The aim is to find the share of S replaced by Te at which GaCuS2 (I-42d) has a formation energy of −0.42 eV/atom, within 0.02 eV/atom. The formation energy is calculated with r2SCAN in the unnamed plane-wave code. The available settings are restricted to 0, 25, 50, 75 and 100 %.

The search starts at 0 %, which gives −0.73 eV/atom.

Because the starting setting lies at the edge of the range and its result is too low, the remaining settings all lie on one side. Of these, 25 % is run next and yields −0.59 eV/atom.

Fitting a straight line to the last two results puts the target near 55 %. The run is made at 50 %, the nearest available setting, and gives −0.50 eV/atom.

A straight line through the two latest results gives about 72 %. The nearest setting that can be used is 75 %. It gives −0.41 eV/atom.

That lies within the tolerance, so no further run is needed. Total: four runs.